Finding the pressure that gives RhIrO4 (Cmmm) a target density

For RhIrO4 (Cmmm) we ask which pressure gives a density of 9.96 g/cm³ within 0.03 g/cm³. The answer comes from a series of PBEsol calculations carried out in the unnamed code. Our choice is restricted to 0, 4, 8, 12 and 16 GPa, because these are the only settings at which a run can be done.

We start at 0 GPa and obtain 9.57 g/cm³. The current value is too low, and since pressure raises the density, we choose 8 GPa for the next run. It yields 9.83 g/cm³.

A linear estimate from the last two runs puts the target near 12.0 GPa. We run at 12 GPa, the closest available setting, and get 9.96 g/cm³. Since this lies within the tolerance, we stop here.